Among 12 crystals that contain niobium, the aim was to find one with a formation energy of -0.56 eV/atom, within 0.08 eV/atom. Each candidate was calculated separately with MACE-MPA-0 in MACE.

The table below lists the mean nearest-neighbour distance of each candidate, taken from earlier calculations.

| candidate | structure | mean nearest-neighbour distance (Å) |
|---|---|---|
| TaNb2C3 | P-3m1 | 2.2364 |
| NbRuPb2O6 | P4/mcc | 2.1522 |
| TaNb4C2N3 | P-6m2 | 2.2398 |
| Cs2TaNbO6 | P4/mmm | 2.2499 |
| TaNb5P6 | P-6 | 2.4516 |
| Ba2ScNbO6 | Amm2 | 2.1643 |
| HfNb3C4 | Pmmn | 2.2555 |
| TaNb3CO3 | R3m | 2.2199 |
| KCaNbSnO6 | F-43m | 2.1815 |
| ZrHf2NbS8 | P-4m2 | 2.5322 |
| Ta3Nb3Pb2 | Pmm2 | 2.7411 |
| HfNbS4 | P-4m2 | 2.5351 |

Earlier results for crystals that contain niobium showed that those with a larger mean nearest-neighbour distance mostly had a higher formation energy, and this was used to guide the choice of candidates.

The search began with NbRuPb2O6. Its formation energy came out as -1.65 eV/atom.

This was too low, so a crystal with a larger mean nearest-neighbour distance was chosen next: TaNb5P6, whose mean nearest-neighbour distance was 2.4516 Å. It gave -0.42 eV/atom.

Since the result was above the target, I moved to a smaller mean nearest-neighbour distance and took HfNb3C4 (2.2555 Å). This gave -0.59 eV/atom.

This crystal was therefore the one sought, found after three runs.